The question is which of the 12 crystals of two elements reaches a density of 5.247 g/cm³ within 0.300 g/cm³. Each candidate gets its own calculation with r2SCAN+D4 in the unnamed code.

The mean atomic mass of each candidate is already known:

```
candidate   structure  mean atomic mass (u)
CaI           WC type                 83.49
LiF          wurtzite                 12.97
SrO          P6_3/mmc                 51.81
ZrGe             Pnma                 81.93
TeO2       P2_12_12_1                 53.20
AgRh          WC type                105.39
TiB2           P6/mmm                 23.16
TiN         rock salt                 30.94
WSe2              R3m                113.93
Li3Pb           Fm-3m                 57.00
ZrCl4            P2/c                 46.60
CeO2         fluorite                 57.37
```

The candidates are crystals of two elements. In earlier results for such crystals, a higher mean atomic mass mostly went with a higher density. This rule guides the search.

1. The search starts with ZrCl4. The result is 2.737 g/cm³.
2. That is too low. The next candidate has a higher mean atomic mass. It is ZrGe, at 81.93 u, and it gives 7.279 g/cm³.
3. By a straight line through the last two results, the target lies near a mean atomic mass of 66.12 u. CeO2 comes closest among the rest (57.37 u) and gives 7.155 g/cm³.
4. The value is too high. So the next pick is SrO, whose mean atomic mass is lower, at 51.81 u. It gives 4.262 g/cm³.
5. The result lies below the target. Next is Li3Pb, with a higher mean atomic mass of 57.00 u. It gives 5.161 g/cm³.

This is the crystal sought. The search took five runs.